**Effect of pressure on the density of LaZn2 (Imma)**

The question is at which pressure the density of LaZn2 (Imma) reaches 7.62 g/cm³, within 0.04 g/cm³. We answer it with PBEsol calculations in VASP 6.6.1. Keep in mind that the calculations are available at 0, 2, 4 and 6 GPa and at no other settings.

We start at 0 GPa. This gives 7.07 g/cm³. At this point the result is too low. It is known that pressure raises the density. Following that, the next run uses 2 GPa, and the value there is 7.36 g/cm³. The last two runs suggest, by a straight line, a setting of about 3.8 GPa. At 4 GPa, the closest available, the result is 7.64 g/cm³. That meets the target within the tolerance, which ends the search after three runs.